**The formation energy of crystals of space group P-3m1: a search for a given value**

Of 10 crystals of space group P-3m1, the aim was to identify one with a formation energy of −0.92 eV/atom, to within 0.05 eV/atom. The formation energy was obtained with vdW-DF-cx in SIESTA 5.4.2, candidate by candidate.

The following table lists the known mean atomic mass of each candidate.

| candidate | mean atomic mass (u) |
|---|---|
| Bi2S | 150.0 |
| Na2NiO2 | 27.3 |
| Co2NiGe6 | 68.0 |
| Bi2Te | 181.9 |
| Sc2Ge2S5 | 43.9 |
| CaH2O2 | 14.8 |
| Bi2Se | 165.6 |
| WTeSe | 130.1 |
| MoSeS | 69.0 |
| MoTeSe | 100.8 |

In selecting candidates, I relied on the trend found earlier for crystals of space group P-3m1: those with a higher mean atomic mass mostly showed a higher formation energy.

1. First, Na2NiO2 was calculated, with a result of −1.00 eV/atom.
2. Since the result was too low, the next candidate was chosen with a higher mean atomic mass. This was Sc2Ge2S5 (43.9 u), which gave −1.37 eV/atom.
3. With Sc2Ge2S5, the value moved further from the target, against expectation. This indicated that other factors besides the mean atomic mass played a part, and the search continued. As the result lay below the target, MoTeSe was taken next for its higher mean atomic mass of 100.8 u, and it gave −0.41 eV/atom.
4. A linear estimate from the last two results put the target near a mean atomic mass of 70.6 u. The closest remaining candidate was MoSeS (69.0 u), which gave −0.95 eV/atom.

It was thus the crystal the search had aimed at, and no further candidates were examined.